## Finding the pressure that gives AlIn2N3 (P-3m1) the wanted minimum optical phonon frequency

Here we search for the pressure at which the minimum optical phonon frequency of AlIn2N3 (P-3m1) equals 117.59 cm⁻¹ to within 0.50 cm⁻¹, using PBE in VASP. We can only run the calculation at 0, 2, 4 and 8 GPa.

To begin with, we calculate at 0 GPa and get 108.49 cm⁻¹. A first run at the outermost setting gave a value that was too low. The only way to go from there is toward the other end, so we tried 4 GPa next and got 113.44 cm⁻¹. Following a straight line through the last two runs, the target falls at about 7.4 GPa. So the next run is at 8 GPa, the nearest available setting, giving 117.63 cm⁻¹. This meets the target of 117.59 cm⁻¹ within the tolerance, so no further runs are needed.